# The effective hole mass of Ga2InN3 (Cm) as a function of the biaxial strain in the (100) plane

This search aims to find the biaxial strain in the (100) plane at which Ga2InN3 (Cm) attains an effective hole mass of 0.213 mₑ, to within 0.004 mₑ, using PBE calculations in VASP. Because the runs could be performed only at -2, -1, 0, +1 and +2 %, the search for the wanted value is restricted to these settings.

A first calculation at +2 % gives 0.125 mₑ. With the first run at a limit of the range and its value too low, the search could move in one direction only. It turned next to +1 %, and the result was 0.161 mₑ. From the last two runs, a linear estimate puts the target at roughly -0.4 %. At 0 %, the closest setting available, the result is 0.187 mₑ. The straight line through the two latest points crosses the target at about -1.0 %, and the nearest available setting, -1 %, yields 0.198 mₑ. A straight line through the last two runs reaches the target at about -2.4 %. The nearest available setting is -2 %, which gives 0.214 mₑ. That is close enough to the target of 0.213 mₑ, and the search is complete after five runs.